# Search over biaxial strain in its plane for a target film height of PtSe2 (single layer)

It is to be determined at which biaxial strain in its plane the film height of PtSe2 (single layer) is 2.57 Å, with a tolerance of 0.01 Å. PBE calculations in VASP are used for this. Only the settings 0, +1.2, +2.4 and +4.8 % are available for the runs.

A first run was made at +4.8 %, giving 2.42 Å. The first run was made at an end of the available range, and the value obtained was too low. Only settings on one side therefore remain, and +2.4 % is used next. A value of 2.52 Å is obtained. Drawing a straight line through the last two results gives about +1.2 % for the target. At +1.2 %, the nearest setting available, 2.57 Å was found. The tolerance is met, so the search is ended here.